# Finding the biaxial strain in the (100) plane that gives Cr2AlB2 (Cmmm) a target strain normal to the plane

I look for the biaxial strain in the (100) plane at which the strain normal to the plane of Cr2AlB2 (Cmmm) comes to -0.49 %, within 0.06 %, using PET-OMat-S in UPET 0.3.1. Runs were possible only at -1, -0.5, +0.5 and +1 %, so the answer is limited to these settings.

At -1 %, the first result is 0.69 %. So far the result is too high, and a crystal that is stretched in a plane usually gets thinner across it. I therefore tried +0.5 % next and got -0.24 %. A straight line through the last two runs reaches the target at about +0.90 %. The nearest available setting is +1 %, which gives -0.50 %. With this, the search is done. The result is within the tolerance, and it took three runs.